For B (R-3m), the biaxial strain in the (10-10) plane is sought at which the basal-plane lattice thermal conductivity at 300 K comes to 100 W/(m K), with a tolerance of 1 W/(m K). Each run is a PBEsol calculation in VASP. Calculations are available only at -2.4, -1.6, -0.8 and 0 %.

At 0 %, the starting point, the value is 89 W/(m K). A value that is too low at the extreme setting of the range leaves only one direction open. The search continued with -0.8 % and obtained 93 W/(m K). A linear estimate from the last two runs places the target near -2.20 %. The closest setting that can be used is -2.4 %, and it yields 100 W/(m K). This satisfies the tolerance around the target 100 W/(m K), and the search concludes after three runs.